Using CP2K at the PBEsol level, I search for the share of Sb replaced by As that brings the density of SiSb2O7 (P6_3/m) to 4.102 g/cm³, with a tolerance of 0.030 g/cm³. Calculations were feasible at 0, 25, 50, 75 and 100 % and at no other setting.

I begin at 0 %, where I find 4.250 g/cm³. I began at an extreme of the setting range and obtained a value above the target. That left settings on one side only, and I continued with 25 %, which yielded 4.109 g/cm³. This matches the target of 4.102 g/cm³ within the tolerance, so I stopped the search after two runs.